Among 9 crystals that contain magnesium, which one has a minimum direct gap equal to 0.9 eV, to within 0.1 eV? We answer this by calculating the minimum direct gap of candidates in turn, using rSCAN in GPAW 26.7.0. The crystal structures had been relaxed beforehand with PBEsol.

The mean atomic mass of each candidate is already known and is given in the table below.

```
candidate,structure,mean atomic mass (u)
MgZnCdO3,P3m1,42
CaMgO2,R-3m,24
Mg3ZnO4,Pm-3m,25
MgZn2O3,P-3m1,34
Mg3ZnS4,Pm-3m,33
Mg3ZnO4,C2/m,25
MgZnO2,P4/mmm,30
MgZnCd2O4,Pm,47
MgZnO2,R3m,30
```

For crystals that contain magnesium, earlier results indicate that the minimum direct gap is mostly smaller where the mean atomic mass is higher. We let this steer the search.

Take MgZnO2 (P4/mmm) first. Its calculated minimum direct gap is 3.7 eV.

Too high, so a higher mean atomic mass is wanted. We take MgZnCdO3 (42 u), which yields 1.7 eV.

A linear estimate from the last two results points to a mean atomic mass of roughly 47 u. Among those not yet tried, MgZnCd2O4 lies nearest with 47 u, and we obtain 1.0 eV.

So this is the crystal we were seeking, and no further candidates need be examined.